### Finding the strain along [001] under uniaxial stress that gives MgIn2As (Cm) the volume per atom we want

So, for MgIn2As (Cm): which strain along [001] under uniaxial stress brings its volume per atom to 24.847 Å³, to within 0.010 Å³? We'll work it out with PET-MAD-S 1.6, using UPET 0.3.1. We can only run it at -3, -2, -1 and 0 %, so those are the settings to pick from.

Our first run is at 0 %, and it comes out at 24.922 Å³. So far the result is too high. The physics helps here: stretching a crystal usually gives it more volume. Following that, we pick -2 %, which comes out at 24.747 Å³. A linear estimate based on the last two runs says about -0.9 %. The nearest setting we have is -1 %, giving 24.850 Å³. This result meets the target within the tolerance, and with three runs made, we're finished.